Among 14 crystals of space group P3m1, the aim is to find one whose mean nearest-neighbour distance equals 2.8007 Å to within 0.0300 Å. Candidates are calculated one after another with r2SCAN in VASP.

The table below lists each candidate together with its mean atomic mass, which is known beforehand.

```json
[
  {"candidate": "Al2In4Sb5P", "mean atomic mass (u)": 96.08},
  {"candidate": "Ge11Sn", "mean atomic mass (u)": 76.47},
  {"candidate": "InAlN2", "mean atomic mass (u)": 42.45},
  {"candidate": "ZrSi2C3", "mean atomic mass (u)": 30.57},
  {"candidate": "Ga6As5P", "mean atomic mass (u)": 68.66},
  {"candidate": "ZrNb2Mo3N6", "mean atomic mass (u)": 54.08},
  {"candidate": "Ru3SiGe4", "mean atomic mass (u)": 77.73},
  {"candidate": "Al2InBSb4", "mean atomic mass (u)": 83.33},
  {"candidate": "Co3Ni4Cu3", "mean atomic mass (u)": 60.22},
  {"candidate": "Ge2SnTe2Se", "mean atomic mass (u)": 99.69},
  {"candidate": "Ni2Ir3RuSi3", "mean atomic mass (u)": 97.71},
  {"candidate": "LaGdO3", "mean atomic mass (u)": 68.83},
  {"candidate": "TaSi3Ge3C", "mean atomic mass (u)": 61.89},
  {"candidate": "Al3NiAg", "mean atomic mass (u)": 49.50}
]
```

Earlier results for crystals of space group P3m1 show that those with a higher mean atomic mass mostly have a larger mean nearest-neighbour distance. This guides the choice of candidates.

First, ZrNb2Mo3N6 is calculated, giving a mean nearest-neighbour distance of 2.1983 Å. To raise the value, the next candidate is Ge2SnTe2Se, with a higher mean atomic mass of 99.69 u. Its result is 2.8209 Å. The crystal therefore meets the requirement, and no further candidate is examined.